The mean nearest-neighbour distance of NbWMo2S8 (Pmm2) as the strain along [100] under uniaxial stress is varied

We sought the strain along [100] under uniaxial stress at which the mean nearest-neighbour distance of NbWMo2S8 (Pmm2) reaches 2.419 Å, within 0.001 Å. The mean nearest-neighbour distance was calculated with GFN1-xTB in tblite 0.8.0. Only -3, -2, -1 and 0 % are available as settings for the runs.

Starting at 0 %, we obtain 2.428 Å. The current result is too high. Because stretching a crystal usually moves its atoms apart, the search moved to −1 %, which gave 2.425 Å. From a straight line through the last two results, the target lies at about −3.0 %. At −3 %, the closest setting, the value is 2.418 Å. The search stops here, since the result matches 2.419 Å within the tolerance.